# Finding the biaxial strain in the (001) plane that gives La2Sn2O7 (Fd-3m) a chosen volume per atom

At what biaxial strain in the (001) plane does the volume per atom of La2Sn2O7 (Fd-3m) reach 13.81 Å³, within 0.05 Å³? We answer this with calculations using PET-MAD-S 1.6+D3(BJ) in UPET. Only the following settings are available for runs: -4.5, -3, -1.5 and 0 %.

A first calculation at 0 % yields 13.90 Å³. At this stage the value is too high. Physics helps with the next step: stretching a crystal usually gives it more volume. We therefore choose -3 %, which gives 13.43 Å³. The target lies between the results at -3 % and 0 %, so we try -1.5 %, which lies between them. It gives 13.67 Å³. The available settings -1.5 % and 0 % are neighbours, and the target of 13.81 Å³ lies between their results, yet neither result is within the tolerance. The closest of the two is 0 %, with 13.90 Å³. A straight line between the two results reaches the target at about -0.6 %.